The question is at what pressure the Poisson's ratio of CdSe (zinc blende) equals 0.380, give or take 0.003. Each run is a PBEsol calculation in Quantum ESPRESSO. Calculations can be done at 0, 1, 2, 3 and 4 GPa and at no other setting.

We start at 0 GPa and get 0.363. Too low on the first run, at the edge of the range. Only one direction is left to search. With 1 GPa, the result is 0.381.

Close enough to the target of 0.380. The search ends after two runs. For exactly 0.380, interpolation between the runs gives roughly 0.94 GPa.